This search looks for the strain along [0001] under uniaxial stress that gives W2Mo3N5 (P-6m2) a volume per atom of 10.030 Å³, to within 0.007 Å³. Each run is a MACE-MPA-0 calculation in MACE 0.3.16. Runs can be made at 0, +0.8, +1.6 and +2.4 % only.

The first run is made at 0 %. The result is 9.901 Å³. The result so far was too low. Since stretching a crystal usually gives it more volume, the next run used +0.8 %. It gave 9.943 Å³.

A linear estimate from the last two runs puts the target near +2.46 %. The closest setting is +2.4 %, which gives 10.033 Å³. The result lies within the tolerance. No further runs were needed.